I looked for the biaxial strain in the (10-10) plane that brings the volume per atom of AlGa2InO6 (P-3m1) to 10.866 Å³, within 0.020 Å³, using MACE-MPA-0 in MACE and trying one setting after another. I should add that I can only run the calculations at -1.5, -0.75, 0, +0.75 and +1.5 % and at nothing in between.

The first setting was 0 %, with a result of 11.024 Å³.

The value so far was too high, and since stretching a crystal usually gives it more volume, the next setting had to lie on the side that corrects this. I chose −1.5 %, which gave 10.876 Å³.

Since this lies within the tolerance, the search was complete after two runs.